The pressure is sought at which SnO (Cmce) has a minimum direct gap of 1.404 eV, to within 0.020 eV. The minimum direct gap is calculated with rev-vdW-DF2 using Quantum ESPRESSO. Calculations are available only at the following settings: 0, 2, 4 and 6 GPa.

The first run, at 0 GPa, gives 1.672 eV. The first run used the extreme setting at one end of the available range, and its value was already too high. Only settings on one side of it could therefore bring the value down, and the next run used 2 GPa, which gave 1.520 eV.

The linear estimate from the last two runs is about 3.5 GPa. The run is made at 4 GPa, the nearest available setting, and gives 1.410 eV. This meets the target within the tolerance. In total, three runs were needed.